Question: at what biaxial strain in the (001) plane is the minimum direct gap of SiC (zinc blende) equal to 4.417 eV, within 0.007 eV? Method: PBEsol+D3 calculations with PySCF. The structures used here come from an earlier relaxation with PBEsol, a different method. Only the settings 0, +1.5, +3 and +4.5 % are available for runs.

We start at 0 % and get 4.466 eV. The first result, taken at an end of the range, was too high. That leaves settings on one side only, so we go on with +3 %, which yields 4.368 eV.

A straight line through the last two runs reaches the target at about +1.5 %. The nearest available setting is +1.5 %, which gives 4.415 eV. The result is within the tolerance, so no more runs are needed. The search took three runs.

For reference, the table gives every run in the order in which it was done.

\begin{tabular}{lr}
\hline
strain (\%) & minimum direct gap (eV) \\
\hline
0 & 4.466 \\
3 & 4.368 \\
1.5 & 4.415 \\
\hline
\end{tabular}